# Screening films that contain indium by electron affinity

This section describes a search over 15 films that contain indium. The target is an electron affinity of 3.936 eV, with a tolerance of 0.040 eV, and each electron affinity is computed with LDA in CP2K, one candidate at a time. Structural relaxation was done beforehand with PBEsol.

Earlier calculations provide the band gap of every candidate, as summarized in the following table.

```
candidate	crystal structure	film	band gap (eV)
ScZnInO4(11-20)	R3m	8.5 Å	1.82
Sc2InN3(110)	I4/mmm	4.5 Å	1.00
AlGa2InSb4(11-20)	P3m1	8.8 Å	0.94
InSb(11-20)	wurtzite	6.9 Å	0.63
GaIn3Te4(100)	I-42m	8.3 Å	0.41
AlInSbAs(11-20)	P3m1	6.5 Å	0.68
Ga4InAs5(11-20)	R3m	6.1 Å	0.23
InCuO2(11-20)	P6_3/mmc	6.6 Å	0.28
In3SbP2(100)	I-4m2	4.3 Å	0.96
GaInSbAs(11-20)	P3m1	6.4 Å	0.36
Ga4InAs2P3(010)	Cm	4.0 Å	1.63
Ga3In2As3P2(010)	Imm2	8.1 Å	0.78
AlInO3(11-20)	R3c	7.7 Å	1.68
GaIn2As2P(11-20)	P3m1	8.3 Å	1.03
InCuTe2(110)	I-42d	4.4 Å	0.92
```

In films that contain indium, as earlier results show, the electron affinity mostly decreases as the band gap becomes larger. This served as our guide in the search.

The first candidate is Ga3In2As3P2(010), and its electron affinity comes out as 4.217 eV.

The result is above the target. We therefore pick Sc2InN3(110), whose band gap is larger at 1.00 eV, and obtain 3.381 eV.

A linear estimate from the last two results gives a band gap of about 0.85 eV. The closest remaining candidate is InCuTe2(110), at 0.92 eV. It gives 4.078 eV.

To bring the value down, we take In3SbP2(100), which has a larger band gap (0.96 eV). This gives 3.962 eV.

This is the crystal we were looking for, so the search ends here.